## Choosing the strain along [010] under uniaxial stress for a target uniaxial stress in ZrHfTi2O8 (C222)

For ZrHfTi2O8 (C222), we search for the strain along [010] under uniaxial stress that gives a uniaxial stress of 3.862 GPa, with a tolerance of 0.400 GPa. The calculations use PET-MAD-S 1.6 in UPET. The settings we are able to run are -3, -1.5, +1.5 and +3 %, and no others.

Starting at -3 %, we obtain -3.940 GPa. We know that more stretching needs more tensile stress. With the current value too low, that points towards -1.5 %, and the run there gives -1.947 GPa. A straight line through the last two runs reaches the target at about +2.9 %. The nearest setting available is +3 %, which gives 3.587 GPa. The result lies within the tolerance, which completes the search.